The question is which of 10 crystals that contain carbon has a Young's modulus of 147.67 GPa, within 7.00 GPa. The Young's modulus is calculated for one candidate at a time with SevenNet-l3i5 in SevenNet 0.13.0.

Each candidate has a formation energy from earlier calculations. These values are collected in the table.

```
candidate     structure  formation energy (eV/atom)
TaC         zinc blende                      -0.126
Ta4AlGeC2         P-6m2                      -0.547
Ta3Mo3C2N            P3                      -0.437
MgScInC           P-6m2                      -0.169
VMoC                R3m                      -0.261
HfTiCN             P3m1                      -1.233
TiTaV2C4           P2/m                      -0.630
TiTa2CN2             Cm                      -0.897
Ti3V3Al2C4         P3m1                      -0.690
HfTiSiC             R3m                      -0.827
```

Among crystals that contain carbon, a higher formation energy mostly goes with a lower Young's modulus. This rule comes from earlier results. It is used to pick the next candidate.

1. The first candidate is HfTiCN. Its Young's modulus comes out as 319.67 GPa.
2. The target is lower. Hence TiTaV2C4 is tried, whose formation energy is higher at -0.630 eV/atom. Its value is 409.28 GPa.
3. The step to TiTaV2C4 went the wrong way. The rule of thumb does not always hold. The formation energy is one factor among others. As the value is above the target, TaC is chosen next for its higher formation energy of -0.126 eV/atom. It yields 144.35 GPa.

With this result the search is complete after three runs. This crystal is the answer.